We search 10 films that contain oxygen for one with an electron affinity of 4.0 eV within 0.1 eV, calculating the electron affinity with PBE in SIESTA for one candidate at a time.

For each candidate, the mean nearest-neighbour distance is known from earlier calculations and appears in the table below.

| candidate | crystal structure | film | mean nearest-neighbour distance (Å) |
|---|---|---|---|
| LaNbSi2O8(100) | I-4m2 | 3.4 Å | 1.7456 |
| Sc2O3(0001) | – | 7 Å, O at the surface | 2.0314 |
| TiO2(001) | P4_2/mnm | 5.9 Å | 1.8007 |
| Si2Sn3O10(001) | – | 8 Å, Si at the surface | 1.8373 |
| LaCuO2(11-20) | – | 8 Å, La at the surface | 1.9442 |
| ZrO2(100) | P4_2/nmc | 5.4 Å | 2.0697 |
| ZrTiO4(010) | P2/c | 11.0 Å | 1.9255 |
| Ta2O5(010) | Cmmm | 6.5 Å | 1.9369 |
| Na2PtO2(010) | Immm | 9.3 Å | 2.1508 |
| MgZn2O3(100) | C2 | 9.7 Å | 1.9596 |

In earlier results for films that contain oxygen, the electron affinity is mostly smaller where the mean nearest-neighbour distance is larger. This guides which candidate we examine next.

A first calculation for LaCuO2(11-20) gives 1.3 eV. The value falls short of the target, and we choose LaNbSi2O8(100), whose mean nearest-neighbour distance is smaller at 1.7456 Å. It gives 5.5 eV. A linear estimate from the last two points suggests a mean nearest-neighbour distance near 1.8165 Å. The closest remaining candidate is TiO2(001), at 1.8007 Å, giving 3.9 eV. The result identifies this crystal as the one sought.